**Identifying a crystal among elemental crystals with a required longitudinal speed of sound**

This brief records a search among 10 elemental crystals for a longitudinal speed of sound of 19.348 km/s (tolerance 0.400 km/s). Each candidate is calculated in turn with DFTB+ 25.1 at the SCC-DFTB level. Earlier calculations provide the volume per atom for every candidate, as given in the following table.

```
candidate  structure  volume per atom (Å³)
C           P4_32_12                 5.628
Si           diamond                20.340
Si               R-3                18.165
Si              Cmcm                21.989
Si              Ia-3                18.517
C           P6_3/mmc                 5.643
Si              C2/m                21.216
Si          P6_3/mmc                20.368
C                R-3                 5.634
C               Ia-3                 5.601
```

Among elemental crystals, a larger volume per atom has in earlier results mostly gone together with a lower longitudinal speed of sound. The search makes use of this tendency.

Calculation begins with Si (R-3), which gives 8.437 km/s. Being too low, the last result points to a smaller volume per atom. C (Ia-3), with 5.601 Å³, is calculated next and gives 19.299 km/s. With this result inside the tolerance, the crystal is identified and the search stops.